## Searching over the isotropic strain for a chosen shortest interatomic distance of CdSe (wurtzite)

Which isotropic strain brings the shortest interatomic distance of CdSe (wurtzite) to 2.640 Å, give or take 0.003 Å? The calculations below, done with PBE in the unnamed plane-wave code, settle it. Keep in mind that calculations could only be done for -3, -2.4, -1.8, -1.2, -0.6 and 0 %.

First try: 0 %, which gives 2.682 Å.

Given that stretching the lattice lengthens the bonds and that the result is too high, −1.8 % is next. That run returned 2.634 Å.

Between −1.8 % and 0 % the target is crossed, so −0.6 % comes next. That gives 2.666 Å.

With the target bracketed by −1.8 % and −0.6 %, a run at −1.2 % follows, giving 2.650 Å.

The search ends without a match. Results for −1.8 % and −1.2 % bracket 2.640 Å, yet both miss the tolerance. Of the two, −1.8 % is closer (2.634 Å). A linear estimate puts the target at about −1.57 %.

For reference, this table lists every run from the steps above, in order.

```
strain (%)  shortest distance (Å)
0                           2.682
−1.8                        2.634
−0.6                        2.666
−1.2                        2.650
```